Search among crystals that contain selenium for a target density

The question was which of 10 crystals that contain selenium has a density of 4.381 g/cm³, within 0.100 g/cm³. We calculated the density for one candidate at a time with PBE+D3(BJ) in CP2K. The table below gives the known mean atomic mass of each candidate.

```
candidate,mean atomic mass (u)
AgSe2N (Imm2),70.0
Cd2TeSe (P-4m2),107.8
In2SeS (R3m),85.2
Hg4Te2SeS (Pm),146.1
In4Se3S (P3m1),91.0
Mg3TeSe2 (P-3m1),59.7
HgSe2 (Pa-3),119.5
MgZn4Se4S (Imm2),63.4
Cu6TeSe3S2 (P3m1),67.5
Sn3Se4S2 (P-1),81.8
```

The choice followed earlier results for crystals that contain selenium, in which a higher mean atomic mass was mostly accompanied by a higher density. The search began with HgSe2. Its density was 7.706 g/cm³. This was too high, so a crystal with a lower mean atomic mass came next: Mg3TeSe2, whose mean atomic mass is 59.7 u. It gave 4.445 g/cm³. That matched the target of 4.381 g/cm³, and no further crystals were checked.